**Finding a crystal with a target band gap among crystals that contain aluminium**

The question here is which of 10 crystals that contain aluminium has a band gap of 1.2 eV, within 0.1 eV. The band gap was calculated with WC in Elk, for one candidate at a time. We did not relax the structures again. They had already been relaxed with PBEsol.

We list below the mean atomic mass of all candidates, which is known beforehand.

```
candidate,structure,mean atomic mass (u)
AlGaIn2Sb4,Cm,102
AlGaCo2,P4/mmm,54
AlSb,Pmmn,74
Al2GaSb3,P3m1,81
Al2GaP3,P3m1,36
Al2GaAs2P,P3m1,51
AlNiCuIr,P4mm,85
GaAlN2,P3m1,31
Al2GaAs3,P3m1,58
GaAlAs2,P-4m2,62
```

For crystals that contain aluminium, earlier results indicate that the band gap is mostly smaller where the mean atomic mass is higher. The choice of candidates follows this trend. For the first candidate, AlGaIn2Sb4, the calculation yields a band gap of 0.0 eV. The result falls short of the target, which points to a crystal with a lower mean atomic mass. For AlSb, with 74 u, the value is 0.0 eV. This is below the target, so we turned to Al2GaAs2P, whose mean atomic mass of 51 u is lower. Its result is 1.2 eV. This crystal therefore meets the requirement, and no further candidates need to be calculated.